### Finding the right strain along [1-100] under uniaxial stress for a chosen transverse strain in In6SbAs4P (R3)

The aim is to find the strain along [1-100] under uniaxial stress that gives In6SbAs4P (R3) a transverse strain of -0.31 %, within 0.03 %. This is worked out with a series of calculations using MACE-MPA-0 in MACE. The possible settings are -1, -0.5, +0.5 and +1 %. Runs at other values are not an option.

The search opens at -1 %, with a result of 0.31 %. Physics gives a clear hint here, since a crystal that is stretched in one direction usually shrinks across it. As the value so far is too high, the next step is -0.5 %, which yields 0.16 %. The last two runs, joined by a straight line, reach the target at roughly +1.07 %. So the next run is at +1 %, the nearest setting available, giving -0.32 %. That is close enough, and the search ends.